In this example we ask at which share of N replaced by C the lattice parameter a of TaMoN2 (P-3m1) reaches 2.9176 Å, within 0.0010 Å. We answer the question with calculations using PBE in VASP. Only the settings 0, 5.56, 12.5 and 25 % are available for the calculations.

To begin with, we try 0 %, and the result is 2.8956 Å. With the first run at an end of the range and its result too low, the remaining candidates lie on one side. 12.5 % is run next and gives 2.9104 Å.

The change went the right way but fell short. A further step, to 25 %, yields 2.9171 Å. With this result the target is met within the tolerance. In total the search required three runs.